The aim is to identify, among 8 crystals of space group P3, one with a lattice parameter a of 6.960 Å within 0.020 Å. The candidates are calculated one after the other with PBE+D3(BJ) in VASP. Values of the mean atomic mass, known beforehand for every candidate, are collected in the following table.

| candidate | mean atomic mass (u) |
|---|---|
| Ga2In2TeSeS2 | 80 |
| Al4TeSe2S | 53 |
| BiSbI3Cl3 | 102 |
| InSbI3Cl3 | 90 |
| GaSbI3Cl3 | 85 |
| MgI2O6 | 42 |
| SbAsI3Cl3 | 85 |
| Al4Te2SeS | 59 |

For crystals of space group P3, a higher mean atomic mass has mostly been found to go with a larger lattice parameter a in earlier results, and the choice of the next candidate is guided accordingly.

The first candidate is Ga2In2TeSeS2, for which a lattice parameter a of 6.716 Å is obtained.

The value is too low. The next candidate is therefore InSbI3Cl3, whose mean atomic mass is higher, at 90 u, and for which 7.071 Å is obtained.

To lower the result, a crystal with a lower mean atomic mass is required, and GaSbI3Cl3, with 85 u, is selected. It gives 6.962 Å.

This crystal is therefore the one that was sought, and the search ends.